The question is which of 12 crystals with the cubic perovskite structure that contain oxygen has a lattice parameter a equal to 4.183 Å to within 0.006 Å. Candidates are calculated one after another with PBE, using CP2K.

For guidance, the previously known mean atomic mass of each candidate is listed.

```
candidate  mean atomic mass (u)
MgSnO3                    38.20
BaSnO3                    60.81
BaTaO3                    73.26
SrZrO3                    45.37
BaZrO3                    55.31
SrSnO3                    50.87
ZrSnO3                    51.59
ScInO3                    41.55
ZrGeO3                    42.37
CaZrO3                    35.86
ScGaO3                    32.54
SrVO3                     37.31
```

For crystals with the cubic perovskite structure that contain oxygen, earlier results indicate that mean atomic mass and lattice parameter a mostly rise together: a higher mean atomic mass goes with a larger lattice parameter a. This relation is used to select candidates.

The first candidate is MgSnO3. Its lattice parameter a is 4.047 Å.

Below target. Selecting a higher mean atomic mass: BaZrO3, mean atomic mass 55.31 u, result 4.249 Å.

A straight line through the last two results puts the target at a mean atomic mass of about 49.72 u. Of the remaining candidates, SrSnO3 (50.87 u) comes nearest. It gives 4.128 Å.

Assuming a linear relation between the last two points gives 52.89 u. The remaining candidate closest to this in mean atomic mass is ZrSnO3 (51.59 u). Its value is 4.185 Å.

This crystal is the one sought, and the search ends.